Aim of these runs: find the strain along [111] under uniaxial stress at which the volume per atom of InAs (zinc blende) comes to 28.09 Å³ within 0.01 Å³. Method: GFN1-xTB, program: tblite 0.8.0. I can only run the calculations at -0.75, 0, +0.75 and +1.5 %.

I start at 0 %, which gives 28.16 Å³. Stretching a crystal usually gives it more volume. With the current value too high, that points me to −0.75 %, and the run there gives 28.09 Å³. The result matches the target of 28.09 Å³ closely enough, so I end the search.